### Finding the biaxial strain in the (0001) plane that gives Si5Ge9 (R3m) the wanted minimum direct gap

Goal: find the biaxial strain in the (0001) plane at which Si5Ge9 (R3m) has a minimum direct gap of 0.442 eV, give or take 0.030 eV. Method: PBEsol in Quantum ESPRESSO 7.5. For this check, the available settings are -1.6, -0.8, 0, +0.8 and +1.6 %, so the answer has to come from one of those.

The first calculation, at 0 %, gives 0.545 eV. Above target. To see which way to go, the next run is at +1.6 %, with 0.230 eV. Drawing a straight line through the last two results puts the target near +0.52 %. I ran the nearest setting, +0.8 %, and got 0.422 eV. That is within the tolerance, so the search stops here.

Here are all the runs described above, in the order they were made.

| strain (%) | minimum direct gap (eV) |
|---|---|
| 0 | 0.545 |
| 1.6 | 0.230 |
| 0.8 | 0.422 |